From a set of 13 crystals of three elements, a crystal with a longitudinal speed of sound of 6.633 km/s is sought, with a tolerance of 0.100 km/s. The longitudinal speed of sound is computed for one candidate at a time using HSE06 in the unnamed plane-wave code. Earlier calculations provide the volume per atom for every candidate, as summarised in the following table.

```
candidate              volume per atom (Å³)
AlCo2Ge2 (P-3m1)                      13.01
Al2NiCu (Heusler)                     12.39
MgAs2O6 (C2/m)                        12.56
TeSeO6 (R-3)                          10.34
TiPtGe (half-Heusler)                 17.37
VCo2Si2 (I4/mmm)                      11.91
NiPtSi2 (Pmn2_1)                      13.46
VMoSi4 (C2/m)                         12.85
Al3Ni4Ge (Im-3m)                      11.79
MgZnS2 (P3m1)                         21.34
TiTaW2 (Heusler)                      16.31
Al4GaN5 (R-3m)                         8.42
Gd3GaO6 (R3)                          13.57
```

Earlier results for crystals of three elements show that those with a larger volume per atom mostly have a lower longitudinal speed of sound. This relation is used to guide the choice of candidates. The first candidate is Gd3GaO6, whose longitudinal speed of sound comes out as 5.350 km/s. As the result is too low, a candidate with a smaller volume per atom is taken next. For TeSeO6 (10.34 Å³), the calculation gives 7.324 km/s. From the last two results, a linear estimate indicates a volume per atom of approximately 11.47 Å³. The next candidate is therefore Al3Ni4Ge (11.79 Å³), with the result 6.327 km/s. After three runs, the workflow stops with no result in the required range. The selection rule, applied to the values computed so far, indicates a volume per atom between 10.34 Å³ and 11.79 Å³ for the wanted crystal. None of the candidates not yet computed lies in this range. The value closest to it is 6.327 km/s, obtained for Al3Ni4Ge.